## Identification of a crystal with a specified shear modulus among crystals of space group Cmcm

This section describes a search among 11 crystals of space group Cmcm for a shear modulus of 41.35 GPa, with a tolerance of 3.00 GPa. Calculations are performed with PET-OMat-S in UPET, one candidate at a time.

The following table lists the volume per atom of every candidate, as known from earlier calculations.

| candidate | volume per atom (Å³) |
|---|---|
| K4Sb3 | 41.337 |
| Ni3SiGe | 12.518 |
| Si3Sn | 23.701 |
| NaPdSi2 | 18.474 |
| MoSiGe | 14.444 |
| ScRe2SiC | 15.081 |
| Si3C | 15.033 |
| NaMgVO4 | 12.442 |
| Fe2Ni | 11.447 |
| K4As3 | 34.193 |
| K4Bi3 | 44.182 |

Candidates are selected using a trend found in earlier results for crystals of space group Cmcm: those with a larger volume per atom mostly have a lower shear modulus.

1. The first candidate is K4Sb3, for which a shear modulus of 8.91 GPa is obtained.
2. A smaller volume per atom is sought in the next candidate because the last result lies below the target. This leads to Si3Sn, with 23.701 Å³, which gives 44.14 GPa.

This crystal is therefore accepted as the one looked for, and the search is concluded.